What pressure gives Ge (P6_3/mmc) the mean nearest-neighbour distance we want?

At which pressure does the mean nearest-neighbour distance of Ge (P6_3/mmc) reach 2.4522 Å, give or take 0.0020 Å? Calculations with PBEsol in Quantum ESPRESSO 7.5 can answer that. Runs are possible at 0, 1.5, 3 and 4.5 GPa, and at no other settings.

The search opens at 1.5 GPa, with a result of 2.4339 Å.

Physics gives a clear hint here, since pressure usually brings the atoms closer together. As the value so far is too low, the next step is 0 GPa, which yields 2.4515 Å. With this result inside the tolerance, the search is complete after two runs.